Locating the pressure at which MgNi3C (Pm-3m) reaches the wanted density

Goal: find the pressure at which the density of MgNi3C (Pm-3m) reaches 6.67 g/cm³, within 0.02 g/cm³. We run PBEsol calculations in VASP 6.6.1. The setup allows runs at 0, 3, 6 and 12 GPa and at no other settings.

First run at 0 GPa: 6.56 g/cm³. The value so far is too low. Since pressure raises the density, the next run moves to 6 GPa, which gives 6.76 g/cm³. The linear estimate from the last two runs points to 3.3 GPa. We run at 3 GPa, the closest setting we have, and get 6.66 g/cm³. The result falls within the tolerance, and the search ends.